**Locating a crystal with a given maximum zone-centre phonon frequency without LO shift among crystals of space group Cc**

Here, 10 crystals of space group Cc are candidates. One of them should have a maximum zone-centre phonon frequency without LO shift of 322 cm⁻¹, within 20 cm⁻¹. The candidates are calculated one by one with SevenNet-l3i5, using SevenNet 0.13.0. Values of mean nearest-neighbour distance from earlier calculations are available for all candidates. They are shown here.

| candidate | mean nearest-neighbour distance (Å) |
|---|---|
| NbAsO5 | 1.813 |
| CoNi2Ru | 2.479 |
| HfSiN2O | 1.735 |
| Al2TeSeS | 2.393 |
| VWO5 | 1.846 |
| TiSiN2O | 1.720 |
| Ga2TeSeS | 2.416 |
| Mg2SiGeO6 | 1.757 |
| ZrSiN2O | 1.743 |
| SiGeP2O | 1.929 |

For crystals of space group Cc, earlier results indicate that a larger mean nearest-neighbour distance mostly goes with a lower maximum zone-centre phonon frequency without LO shift. The candidates are chosen with this in mind.

First, HfSiN2O is calculated. The result is 946 cm⁻¹.

The result is too high. A larger mean nearest-neighbour distance is therefore sought. Ga2TeSeS is chosen (2.416 Å), and it gives 325 cm⁻¹.

The crystal sought has therefore been found.